**Selection among crystals that contain arsenic by effective electron mass**

Among 9 crystals that contain arsenic, one with an effective electron mass of 0.149 mₑ to within 0.020 mₑ is sought. Candidates are calculated one after another, using PBE in VASP 6.6.1.

Values of band gap for the candidates, as obtained in earlier calculations, are collected below.

<table>
<tr><th>candidate</th><th>band gap (eV)</th></tr>
<tr><td>Al3BiAs2O12 (C2)</td><td>1.831</td></tr>
<tr><td>Hg2As3I (C2/c)</td><td>0.630</td></tr>
<tr><td>LiCdAsO4 (I-4)</td><td>2.556</td></tr>
<tr><td>Mg3As2 (Ia-3)</td><td>1.424</td></tr>
<tr><td>Li3AsO4 (Pnma)</td><td>4.157</td></tr>
<tr><td>AlGa5As6 (C222)</td><td>0.412</td></tr>
<tr><td>Al4AsP3 (P-4m2)</td><td>1.417</td></tr>
<tr><td>CaCdAsI (Pmm2)</td><td>1.077</td></tr>
<tr><td>Li2AsPSe4 (P1)</td><td>0.648</td></tr>
</table>

Earlier results for crystals that contain arsenic show that those with a larger band gap mostly have a larger effective electron mass. This guides the choice of candidates. Starting with Al3BiAs2O12, the calculated effective electron mass is 1.312 mₑ. As the result lies above the target, AlGa5As6 is chosen next for its smaller band gap of 0.412 eV. It yields 0.027 mₑ. From the last two results, a linear estimate locates the target at a band gap of about 0.547 eV. Hg2As3I, at 0.630 eV, is the closest candidate left and gives 0.139 mₑ. The result agrees with the target of 0.149 mₑ within the tolerance, and this crystal is therefore the one that was sought.